# Candidates among films that contain gallium for a set band gap

The search covers 13 films that contain gallium. The goal is a band gap within 0.07 eV of 1.82 eV, computed with PBEsol in VASP for one candidate after another. Each candidate's mean nearest-neighbour distance is already available from earlier calculations, as shown here.

| candidate | crystal structure | film | mean nearest-neighbour distance (Å) |
|---|---|---|---|
| GaInAsN(11-20) | P3m1 | 3.8 Å | 2.030 |
| GaIn2SbAs2(010) | Cm | 6.4 Å | 2.553 |
| Ga3SbAs2(100) | C2 | 6.2 Å | 2.481 |
| Ga3Sb2P(010) | Imm2 | 18.7 Å | 2.454 |
| Ga2AuBi3(11-20) | P6/mmm | 8.2 Å | 2.867 |
| AlGa2In2As5(11-20) | R3m | 8.3 Å | 2.492 |
| GaAlN2(001) | – | 8 Å, Al at the surface | 2.033 |
| Al3GaBiAs3(11-20) | R3m | 8.3 Å | 2.482 |
| Al2Ga3Sb4As(010) | Cm | 4.3 Å | 2.535 |
| Li2GaPTe(110) | P4/mmm | 7.6 Å | 2.523 |
| Ga2Pt2Ge(0001) | – | 10 Å, Ge at the surface | 2.575 |
| GaAgTeSe(010) | Cm | 5.9 Å | 2.645 |
| Ga5As3N2(110) | – | 10 Å, N at the surface | 2.183 |

Earlier results for films that contain gallium show that those with a larger mean nearest-neighbour distance mostly have a smaller band gap. This guides the choice.

1. The first calculation, for Ga2AuBi3(11-20), gives a band gap of 0.00 eV.
2. The last result is below the target, so Ga3Sb2P(010) follows, whose mean nearest-neighbour distance of 2.454 Å is smaller. It yields 0.23 eV.
3. The value is too low. Moving to a smaller mean nearest-neighbour distance, we take GaInAsN(11-20), whose mean nearest-neighbour distance is 2.030 Å, and obtain 1.77 eV.

This crystal is the match, and the search concludes.